### Finding the pressure that gives ZrTiSi2 (Pmmm) a target mean nearest-neighbour distance

The mean nearest-neighbour distance of ZrTiSi2 (Pmmm) depends on the pressure, and PET-OMat-S runs in UPET are used to find where it reaches 2.654 Å, within 0.002 Å. Runs are available only at the following settings: 0, 4, 8, 12 and 16 GPa.

The initial run is made at 12 GPa and gives 2.660 Å.

16 GPa is chosen next because the value is too high and pressure usually brings the atoms closer together. The calculation returns 2.654 Å.

The target of 2.654 Å is met within the tolerance after two runs.